The question is at which strain along [001] under uniaxial stress the volume per atom of AgPt3 (Cmmm) reaches 15.278 Å³, within 0.006 Å³. This can be answered with calculations using PBEsol in SIESTA 5.4.2. Only the following settings can be run: -1.5, -1, -0.5 and 0 %.

Starting at 0 %, the calculation gives 15.290 Å³. So far the result is too high, and because stretching a crystal usually gives it more volume, the search moves to -0.5 %. That run gives 15.259 Å³. The search ends without a match. Settings -0.5 % and 0 % are neighbours, and their results bracket 15.278 Å³, yet both fall outside the tolerance. Of the two, 0 % comes closest at 15.290 Å³. Interpolating linearly between them puts the target at roughly -0.19 %.